## Searching crystals of three elements for a chosen formation energy

Among 9 crystals of three elements, we search for one with a formation energy of −3.385 eV/atom, within 0.100 eV/atom, calculating each candidate in turn with MACE-MPA-0 in MACE.

The table below shows the mean nearest-neighbour distance of every candidate, taken from earlier calculations.

```
candidate	structure	mean nearest-neighbour distance (Å)
Co4CuRu	C2/m	2.51
TiNi2Au	Heusler	2.61
MnNi2Pt	Cmmm	2.61
ScAlO3	Cc	1.82
Li2CuGe	F-43m	2.59
GaCo4Ru3	P4/mmm	2.57
Y2Si2O7	P2_1/c	1.76
LaY3O6	Pm	2.29
GaAlAs2	Pmc2_1	2.48
```

Among crystals of three elements, a larger mean nearest-neighbour distance mostly goes with a higher formation energy, according to earlier results. The search uses this to pick its next candidate.

The first candidate is MnNi2Pt, and its formation energy comes out at −0.159 eV/atom.

Too high. We turn to ScAlO3, whose mean nearest-neighbour distance is smaller at 1.82 Å, and obtain −3.345 eV/atom.

With that, the search finds its crystal and ends.